Finding a wanted band gap among crystals of space group P3m1

Target: a band gap of 1.30 eV, within 0.08 eV. Candidates: 13 crystals of space group P3m1. Each is calculated with PBE in Elk, one at a time.

The table below gives the known mean atomic mass for each candidate.

```
candidate  mean atomic mass (u)
MgZnO2                    30.42
LaYO3                     55.16
Al3InN4                   31.47
Sc2CS                     33.50
InAuPd3Sn                124.96
CuAuSnBi                 147.05
SiPbC2                    64.83
MgZnSe2                   61.91
SiGeSn2                   84.53
SiSn2Pb                  118.18
InBSbAs                   80.58
YGaSb2                   100.54
LiAgBrCl                  57.54
```

For crystals of space group P3m1, a higher mean atomic mass mostly goes with a smaller band gap. The choice of candidate follows this. The search begins with MgZnO2. The calculated band gap is 1.74 eV. To bring the value down, a crystal with a higher mean atomic mass is chosen. This is Sc2CS (33.50 u), which gives 1.30 eV. That is within the tolerance, so this crystal is the one sought. The search took two runs.